The minimum direct gap of SbI3 (R-3) is to be brought to 2.364 eV, within 0.050 eV, by adjusting the pressure. All runs use HSE06@PBE in GPAW. The crystal structures had been relaxed beforehand with PBE+D3(BJ). Calculations are available only at the following settings: 0, 2, 4 and 8 GPa.

The run at 0 GPa returns 2.577 eV.

An extreme setting was used for the first run, and the resulting value exceeded the target. The remaining settings all lie on one side of it. Of these, 2 GPa came next and gave 2.517 eV.

A straight line through the last two runs reaches the target at about 7.1 GPa. The nearest available setting, 8 GPa, gives 2.213 eV.

A linear estimate from the last two results places the target near 5.0 GPa. At 4 GPa, the closest setting available, the value is 2.466 eV.

The search ends without a suitable setting. Settings 4 GPa and 8 GPa are adjacent and bracket the target of 2.364 eV, but both results fall outside the tolerance. Of the two, 4 GPa comes closest, at 2.466 eV. A straight line between them would meet the target near 5.6 GPa.